Search among crystals that contain tin for a wanted volume per atom

Among 12 crystals that contain tin, we looked for a crystal with a volume per atom of 18.621 Å³, within 0.600 Å³. Each candidate was calculated separately with CHGNet 0.3.0 in the chgnet package. The table below gives the mean atomic mass of every candidate, which was known beforehand.

| candidate | mean atomic mass (u) |
|---|---|
| HfMn6Sn6 (P6/mmm) | 93.88 |
| SnPb3S4 (Cmmm) | 108.57 |
| BaHf2SnO6 (Pmm2) | 70.90 |
| SnO2 (P4_2/mnm) | 50.24 |
| MgCdSn4O6 (P3m1) | 58.96 |
| Ba2SnPbO6 (Fm-3m) | 69.66 |
| Li5CdAg6Sn4 (Fmm2) | 79.32 |
| Si2GeSnO8 (Immm) | 31.29 |
| VSn3O8 (Immm) | 44.59 |
| BaAg2SnS4 (I222) | 75.00 |
| GeSnTeS (R3m) | 87.75 |
| Cu2ZnSnS4 (I-4) | 54.93 |

Among crystals that contain tin, earlier results indicated that the volume per atom was mostly larger where the mean atomic mass was higher. The search was guided by this. We started with SnO2, which gave 12.594 Å³. The value fell short of the target, so the search turned to a crystal with a higher mean atomic mass, BaAg2SnS4 at 75.00 u. The result was 25.901 Å³. From the last two results, a linear estimate pointed to a mean atomic mass of about 61.45 u. Among the remaining candidates, MgCdSn4O6 was closest, with 58.96 u, and its result was 18.303 Å³. With this result close enough to 18.621 Å³, the search among the crystals was complete.